# Share of As replaced by Sb as a control on the band gap of TaAsO4 (Pnna)

Calculations with PBE in CP2K serve to locate the share of As replaced by Sb at which TaAsO4 (Pnna) reaches a band gap of 2.959 eV, within 0.020 eV. Only the settings 0, 25, 50, 75 and 100 % were available for the runs.

The first run, at 50 %, gives 2.870 eV. Since the value is below the target and a single run gives no direction, a second run follows at 25 %, giving 2.783 eV. According to a straight line through the two latest runs, the target should be met near 76 %. The nearest setting, 75 %, gives 2.968 eV. With this value inside the tolerance, the search stops after three runs.

All runs described above are listed below in the order in which they were made.

<table>
<tr><th>share replaced (%)</th><th>band gap (eV)</th></tr>
<tr><td>50</td><td>2.870</td></tr>
<tr><td>25</td><td>2.783</td></tr>
<tr><td>75</td><td>2.968</td></tr>
</table>